Our goal here is a density of 3.09 g/cm³ for Al5GaAs2P4 (Cm), within 0.01 g/cm³. We vary the biaxial strain in the (001) plane and calculate each setting with GFN1-xTB in tblite. Here the calculations cover -2, -1, 0, +1 and +2 % and no other settings.

The first run, at 0 %, gives 3.06 g/cm³.

Right now we are too low. Here the physics helps: stretching a crystal usually lowers its density. That points us to -2 %, which gives 3.13 g/cm³.

If we draw a straight line through the last two points, it reaches the target near -0.9 %. We run the closest available setting, -1 %, and get 3.09 g/cm³.

That falls inside the tolerance around the target, and we are done after three runs.